The question addressed here is which of 16 films with (0001) faces has a surface energy of 2.6 J/m², within 0.1 J/m². The surface energy is calculated with PET-MAD-S 1.6 in UPET, one candidate at a time.

Values of the mean nearest-neighbour distance, known from earlier calculations, are tabulated below for all candidates.

```
candidate       crystal structure    film  mean nearest-neighbour distance (Å)
MoSi2(0001)                P6_222   6.6 Å                                 2.53
Li3Bi(0001)              P6_3/mmc  17.0 Å                                 2.75
VSi2(0001)                 P6_422   6.3 Å                                 2.46
Ga3Pt2(0001)                P-3m1   5.2 Å                                 2.57
Cu9Au2Pt(0001)              P-3m1  19.2 Å                                 2.59
Rh(0001)                      hcp   6.6 Å                                 2.65
Ag3Sn(0001)              P6_3/mmc   7.1 Å                                 2.95
Pb(0001)                      hcp   8.8 Å                                 3.43
Co3Si(0001)              P6_3/mmc   5.9 Å                                 2.38
Ga2O3(0001)                  R-3c   6.7 Å                                 1.86
Fe(0001)                      hcp   3.8 Å                                 2.27
AlInTe3(0001)                 R-3  19.5 Å                                 2.82
NbMo3(0001)                  R-3m   5.5 Å                                 2.55
CaMg2Sb2(0001)              P-3m1  15.2 Å                                 2.89
LaAu3(0001)              P6_3/mmc   7.1 Å                                 2.94
Zr3N2(0001)                  R-3c   5.2 Å                                 2.09
```

In earlier results for films with (0001) faces, the mean nearest-neighbour distance and the surface energy mostly move in opposite directions: a larger mean nearest-neighbour distance goes with a lower surface energy. This is used to select candidates.

1. The first candidate is Pb(0001), whose surface energy comes out as 0.4 J/m².
2. The result lies below the target. Moving to a smaller mean nearest-neighbour distance, the next candidate is Cu9Au2Pt(0001), at 2.59 Å, and it gives 1.4 J/m².
3. Since the value is too low, a candidate with a smaller mean nearest-neighbour distance follows, namely Zr3N2(0001) with 2.09 Å. The calculation gives 2.6 J/m².

This crystal is the one looked for, and no further candidates need to be examined.